We search 11 crystals that contain scandium for a mean nearest-neighbour distance of 2.405 Å, within 0.020 Å. Each candidate is calculated in turn with SevenNet-0 in SevenNet 0.13.0.

The known mean atomic mass of the candidates is as follows.

```
candidate   structure  mean atomic mass (u)
ScGaO3           C2/m                    33
ScAl3O6            R3                    22
Sc2P3H3O9      P6_3/m                    19
ScTa2FeO8        Imm2                    49
Ba2ScTaO6        Pmm2                    60
Li2ScInO4       I-4m2                    30
Sr3Sc2HfO9      P-3m1                    45
YSc4InN6         C2/m                    39
ScTiN2         P4/mmm                    30
Sc2FeBiO6          R3                    45
KScBr4           Cmmm                    67
```

Earlier work on crystals that contain scandium shows a trend. A higher mean atomic mass mostly comes with a larger mean nearest-neighbour distance. The next candidate is chosen with this in mind.

First comes ScTa2FeO8. Its result is 1.994 Å. The value falls short of the target. A higher mean atomic mass is called for. KScBr4 has 67 u and gives 2.757 Å. The last two results define a straight line. It meets the target at a mean atomic mass of about 59 u. Ba2ScTaO6, at 60 u, is nearest among those left. It yields 2.177 Å. No crystal was found. The window for the mean atomic mass was 60 u to 67 u. This window follows from the data and from the rule behind the search. None of the untried candidates falls inside it. The closest result was 2.177 Å, for Ba2ScTaO6.